**Screening crystals of two elements by shear modulus**

Using tblite 0.8.0 with GFN1-xTB, we calculate the shear modulus of 13 crystals of two elements, one at a time, looking for a value of 132 GPa within 5 GPa. For each candidate the volume per atom is known from earlier work, and the values are shown below.

\begin{tabular}{lr}
\hline
candidate & volume per atom (Å³) \\
\hline
BAs (rock salt) & 11.5 \\
TaW7 (P2/m) & 16.7 \\
Ge7Sn5 (P3) & 27.4 \\
Si9Sn (I-4) & 22.7 \\
BeTe (zinc blende) & 21.4 \\
Si7Sn (Amm2) & 23.0 \\
BN (P-6m2) & 9.2 \\
AgCl (rock salt) & 21.7 \\
Ge4C (C2/m) & 19.3 \\
SiC (P-6m2) & 11.7 \\
RhRu11 (Amm2) & 14.1 \\
Si2Sn (P3m1) & 25.2 \\
Si3Sn13 (P3m1) & 31.8 \\
\hline
\end{tabular}

To guide the choice, we rely on earlier results for crystals of two elements: where the volume per atom is larger, the shear modulus is mostly lower.

1. First, Si3Sn13 is calculated, giving a shear modulus of 19 GPa.
2. To bring the value up, we pick a crystal with a smaller volume per atom: RhRu11, at 14.1 Å³. This gives 134 GPa.

As this falls within the tolerance, the search ends with this crystal, after two runs in total.